# Searching among crystals that contain nitrogen for a chosen minimum direct gap

The target is a minimum direct gap of 0.65 eV, with a tolerance of 0.06 eV, and the candidates are 12 crystals that contain nitrogen. Their minimum direct gap is calculated one by one with WC in FLEUR MaX-R8.1. Before these calculations, the structures were relaxed with a different method, PBE. For all candidates the mean atomic mass is available in advance, as shown below.

| candidate | structure | mean atomic mass (u) |
|---|---|---|
| Ca2HN | P-3m1 | 24 |
| ScAl2GaN4 | P4mm | 28 |
| Sc2InN3 | Immm | 41 |
| NbN | I4_1md | 53 |
| Al2GaInN4 | P3m1 | 37 |
| Al2InN3 | Immm | 35 |
| GaInBN3 | P3m1 | 40 |
| ScInN2 | P3m1 | 47 |
| YSc2InN4 | I-4m2 | 44 |
| GaAlN2 | P4/mmm | 31 |
| AlN | wurtzite | 20 |
| ScGa2InN4 | Pm | 44 |

Among crystals that contain nitrogen, earlier results show that those with a higher mean atomic mass mostly have a smaller minimum direct gap. This trend guided the choice of candidates.

For Ca2HN, the first candidate, the minimum direct gap is 1.78 eV. With the result too high, Al2InN3 is chosen next for its higher mean atomic mass of 35 u. It gives 2.33 eV. The result for Al2InN3 moved away from the target, contrary to the rule of thumb, which shows that the mean atomic mass is not the only factor. The search nevertheless continues. Since the result lies above the target, the next candidate should have a higher mean atomic mass. This is NbN, with 53 u, and its calculation gives 0.63 eV. This crystal therefore meets the target of 0.65 eV, and no further candidates need to be examined.